This entry identifies which of 14 crystals of space group P3m1 that contain selenium has a formation energy of -0.22 eV/atom, within 0.02 eV/atom. It calculates the formation energy for one candidate at a time with r2SCAN in the unnamed code.

The following table lists the mean atomic mass of each candidate, which is already known.

```
candidate    mean atomic mass (u)
Ca3SiSe                     45.46
Cd4SeS3                     78.10
Zn6TeSeS4                   60.59
Mg2Cd2TeSe3                 79.74
Pb6TeSe5                   147.14
Cd5HgTe4Se2                119.25
Hg3TeSe2                   147.89
Zn2HgTe2Se                 110.92
Cd3SeS2                     80.05
Sr3GeSe                     82.89
InCuSe2                     84.08
Sr3SiSe                     73.98
Sr3SnSe                     92.11
Cd3TeSe2                   103.80
```

Earlier results for crystals of space group P3m1 that contain selenium show that those with a higher mean atomic mass mostly have a higher formation energy. This guides the choice of candidates.

Starting with Cd3SeS2, the search obtains -0.80 eV/atom. Too low. A candidate with a higher mean atomic mass follows, namely Hg3TeSe2 at 147.89 u, and yields -0.22 eV/atom. With this match, the search concludes after two runs.